I want the Fermi velocity of MgZn2Ag (Heusler) to come to 13.4 ×10⁵ m/s, within 0.1 ×10⁵ m/s, and I search for the pressure that achieves this with PBE+D3(BJ) calculations in CP2K 2026.2. You can choose among 0, 4, 8 and 12 GPa, since these are the settings at which runs can be done.

My first run, at 0 GPa, gives 13.1 ×10⁵ m/s. Too low on the first run, at a setting that cannot be pushed further: so the remaining candidates all lie on one side. The next run uses 4 GPa and gives 13.2 ×10⁵ m/s. I fit a straight line to the last two runs and read off about 12.0 GPa. The run at 12 GPa, the nearest available setting, gives 13.7 ×10⁵ m/s. Drawing a straight line through the last two results, I expect the target near 7.2 GPa. I run the closest available setting, 8 GPa, and get 13.4 ×10⁵ m/s. The result lies within the tolerance, so I am done after four runs.

The table below lists all the runs I have just described, in the order in which I made them.

| pressure (GPa) | mean Fermi velocity (×10⁵ m/s) |
|---|---|
| 0 | 13.1 |
| 4 | 13.2 |
| 12 | 13.7 |
| 8 | 13.4 |